For 12 crystals that contain tantalum, the aim is to find one with a density of states near the Fermi level of 0.630 states/eV per atom (tolerance 0.030 states/eV per atom). The density of states near the Fermi level was obtained one candidate at a time, using HSE06 in the unnamed plane-wave code. The structures used were not relaxed with the present method but had been relaxed earlier with r2SCAN.

For each candidate, the mean atomic mass is already available:

```
candidate           mean atomic mass (u)
Ta6Nb (C2/m)                       168.4
TaRh (P4/mmm)                      141.9
Ta3Ru (Fm-3m)                      161.0
TaSi3C4 (P3m1)                      39.2
TaNb2CN2 (Amm2)                     67.8
TaPd2 (Immm)                       131.3
TaGe2 (P6_222)                     108.7
Ta2CN (Cmc2_1)                      97.0
Ti3TaSi2Ge2 (Pmmm)                  65.7
TaIr (P4/mmm)                      186.6
Ta3Nb (Fm-3m)                      158.9
TaPd3 (P6_3/mmc)                   125.1
```

Since earlier results for crystals that contain tantalum show that a higher density of states near the Fermi level is mostly found together with a higher mean atomic mass, the candidates were chosen accordingly. Starting with TaSi3C4, a value of 0.251 states/eV per atom is found. Too low a value is obtained, so the search moves to a higher mean atomic mass. Ta2CN, at 97.0 u, gives 0.423 states/eV per atom. A straight line through the last two results puts the target at a mean atomic mass of about 166.6 u. Of the remaining candidates, Ta6Nb comes nearest (168.4 u), and it gives 1.096 states/eV per atom. Taking the last two results as a straight line, the target corresponds to a mean atomic mass of roughly 119.0 u. TaPd3 (125.1 u) is the nearest remaining candidate, and 0.392 states/eV per atom is obtained for it. A linear estimate from the last two results places the target near a mean atomic mass of 139.7 u. The closest remaining candidate is TaRh, at 141.9 u, which gives 0.641 states/eV per atom. The target is met by TaRh, which gives 0.641 states/eV per atom. In total, five runs were needed.